The question here is which of 11 crystals of space group I4mm has an effective electron mass of 0.27 mₑ, within 0.02 mₑ. The effective electron mass is calculated for one candidate at a time with PBE in the unnamed code.

Listed in the following table is the band gap of each candidate, as obtained in earlier calculations.

| candidate | band gap (eV) |
|---|---|
| Ca4BiSbO | 0.921 |
| Ca4BiAsO | 1.092 |
| ZrSnPb2O6 | 2.381 |
| Rb2SnBr5Cl | 1.408 |
| ZrWO5 | 1.440 |
| BaCa3Cl4F4 | 5.574 |
| Ca4BiPO | 1.085 |
| Ba3CaCl4F4 | 5.383 |
| HfWO5 | 1.597 |
| NbAlPb2O6 | 2.598 |
| Li3AgBrCl3 | 2.352 |

Earlier results for crystals of space group I4mm show that those with a larger band gap mostly have a larger effective electron mass. This guides the choice among the candidates.

1. Starting with NbAlPb2O6, the calculation gives 0.61 mₑ.
2. Too high a result points to a smaller band gap, and Ca4BiSbO, at 0.921 eV, is calculated next, yielding 0.23 mₑ.
3. Linear estimation from the last two results gives a band gap of about 1.098 eV. Of the remaining crystals, Ca4BiAsO, at 1.092 eV, lies nearest, and it yields 0.25 mₑ.

This crystal is therefore the one that was sought.